Goal: a band gap of 0.99 eV (tolerance 0.01 eV) for CdSe (zinc blende), by adjusting the uniaxial strain along z. Method: r2SCAN in the unnamed code. I can only run calculations at the following settings: 0, +0.5, +1, +1.5, +2, +2.5 and +3 %.

At +1 %, the first result was 1.01 eV.

With the value too high and only one run done, I chose +1.5 % as a probe. It gave 0.99 eV. The result lies within the tolerance of the target, so no further runs are needed.